# Finding the pressure that gives ZrPtSe4 (P2/m) a target lattice parameter c

The lattice parameter c of ZrPtSe4 (P2/m) should come to 5.9031 Å, within 0.0100 Å. I search over the pressure, with PBE+D3(BJ) in VASP. I can only run the calculation at 0, 1.5, 3 and 6 GPa.

First run, at 0 GPa: 6.0241 Å. I need to correct a value that is too high. Given that pressure usually shortens the lattice parameters, the setting to try is 1.5 GPa. It yields 5.9590 Å. A linear estimate gives about 2.8 GPa. I take 3 GPa, the nearest setting, and get 5.8967 Å. This result is within the tolerance, so no further runs are needed.

Below are all runs, in the order in which I ran them.

```
pressure (GPa),c (Å)
0,6.0241
1.5,5.9590
3,5.8967
```